There are 10 crystals of space group P3m1 that contain selenium to choose from. We want one whose maximum atomic spin moment is 1.0 μB, to within 0.1 μB. The maximum atomic spin moment is calculated for each candidate in turn, with GPAW at the PBE+D3(BJ) level.

For each candidate, the volume per atom is known from earlier calculations. The table lists these values.

| candidate | volume per atom (Å³) |
|---|---|
| PtReSeS3 | 18.10 |
| ReWSe2S2 | 18.22 |
| Hf2VTe3Se3 | 24.79 |
| Ti2VTe3Se3 | 22.50 |
| NbReSe3S | 19.53 |
| HfV4Se5S5 | 18.56 |
| ReMo3Se2S6 | 17.63 |
| ReTeSe | 21.16 |
| Zr2VTe3Se3 | 24.52 |
| VWTe2Se2 | 21.59 |

The choice is guided by earlier results for crystals of space group P3m1 that contain selenium. They show that a larger volume per atom mostly comes with a larger maximum atomic spin moment.

The search begins with VWTe2Se2, which gives 0.8 μB. Since the value is too low, we look for a larger volume per atom. Zr2VTe3Se3 has 24.52 Å³. It gives 1.3 μB. A linear estimate from the last two points suggests a volume per atom near 22.76 Å³. The closest remaining crystal is Ti2VTe3Se3, at 22.50 Å³. The result is 1.0 μB. This crystal matches the target within the tolerance. The search is done.